## The biaxial strain in the (100) plane that gives La2CuO4 (I4/mmm) a chosen density

At which biaxial strain in the (100) plane does the density of La2CuO4 (I4/mmm) reach 6.588 g/cm³? A deviation of 0.009 g/cm³ is allowed. The runs use r2SCAN in VASP 6.6.1. The settings at which a calculation may be performed are restricted to -0.8, 0, +0.8 and +1.6 %.

Start at +0.8 %. The result is 6.646 g/cm³. So far the result was too high. It is known that stretching a crystal usually lowers its density. That pointed to +1.6 % as the next setting. The run gave 6.587 g/cm³. This result is within the tolerance. In total the search used two runs. Between the runs, the value 6.588 g/cm³ is reached at roughly +1.586 %. This comes from interpolation.